### Volume per atom of TiMn2 (P6_3/mmc) as a function of biaxial strain in the (0001) plane

Which biaxial strain in the (0001) plane gives TiMn2 (P6_3/mmc) a volume per atom of 12.05 Å³ within 0.01 Å³? Calculations with PBEsol in GPAW 26.7.0 answer this. Runs are restricted to -2.25, -1.5, -0.75 and 0 %, with no intermediate settings possible.

The search begins at 0 %, with a result of 12.24 Å³. Because stretching a crystal usually gives it more volume, a value that is too high points to -0.75 % as the next setting. That run gives 12.14 Å³. The last two runs, joined by a straight line, point to about -1.43 %. At -1.5 %, the nearest setting available, the result is 12.04 Å³. This is within the tolerance, so the search ends after three runs.